We're looking among 10 films that contain tin for one with a surface energy of 0.64 J/m², give or take 0.02 J/m². Each candidate is calculated with LDA in Quantum ESPRESSO 7.5, one after the other.

We can start from what earlier calculations tell us, namely the mean nearest-neighbour distance of each candidate:

| candidate | crystal structure | film | mean nearest-neighbour distance (Å) |
|---|---|---|---|
| YSn3(111) | Cu3Au type | 5.3 Å | 3.176 |
| Sn2AsI(11-20) | R-3m | 8.5 Å | 2.835 |
| AgAu2Sn(11-20) | P-6m2 | 8.3 Å | 2.707 |
| RhSn(001) | P2_13 | 10.2 Å | 2.621 |
| SnPb4Se5(100) | I4/mmm | 6.4 Å | 2.827 |
| AuSn4(110) | Ccce | 11.4 Å | 2.771 |
| Si2Ge2SnC(11-20) | P3m1 | 5.6 Å | 2.166 |
| CuSn(10-10) | NiAs type | 7.1 Å | 2.507 |
| CdSnO3(0001) | R-3 | 19.7 Å | 2.069 |
| Ag2PdSn(100) | Pmmn | 4.6 Å | 2.681 |

Earlier results for films that contain tin show that those with a larger mean nearest-neighbour distance mostly have a lower surface energy. That gives us a way to choose the next candidate.

First we calculate Sn2AsI(11-20). The result is 0.44 J/m².

Too low. We go to a smaller mean nearest-neighbour distance and take Ag2PdSn(100), whose mean nearest-neighbour distance is 2.681 Å. That gives 1.06 J/m².

A straight line through the last two results puts the target at a mean nearest-neighbour distance of about 2.785 Å. Of the crystals left, AuSn4(110) comes nearest with 2.771 Å, and it gives 0.64 J/m².

That meets the target: AuSn4(110) gives 0.64 J/m², after three runs in total.